Finding the right share of S replaced by Br for a chosen lattice parameter a in TiS2 (CdI2 type)

For TiS2 (CdI2 type), the aim is a lattice parameter a of 3.424 Å, within 0.001 Å. The question is what share of S replaced by Br gets there, and r2SCAN+rVV10 calculations in the unnamed plane-wave code answer it. Runs are possible at 0, 5.56, 12.5 and 25 %, and at no other settings.

The first run, at 5.56 %, gives 3.419 Å. This lies below the target. A second run at 25 % is needed to find the direction, and it gives 3.435 Å. A straight line through the last two runs reaches the target at about 11.6 %. The nearest available setting is 12.5 %, which gives 3.424 Å. With that, the target of 3.424 Å is met within the tolerance after three runs.